At which biaxial strain in the (001) plane does the band gap of Si2GeO6 (C2) come to 6.412 eV, within 0.007 eV? This is determined from HSE06@PBE calculations carried out in GPAW 26.7.0. The crystal structures used here had previously been relaxed with PBE. Runs can be performed at -2, -1, 0, +1 and +2 % and at no other settings.

At 0 %, the first calculation yields 6.490 eV. The first result lies above the target, but the direction in which to proceed cannot be inferred from one run. At +1 %, the value is 6.451 eV.

From a linear estimate based on the last two runs, the target lies at about +2.0 %. The next run is therefore made at +2 %, the nearest available setting, and gives 6.411 eV. Since this is within the tolerance, the search terminates here, having required three runs.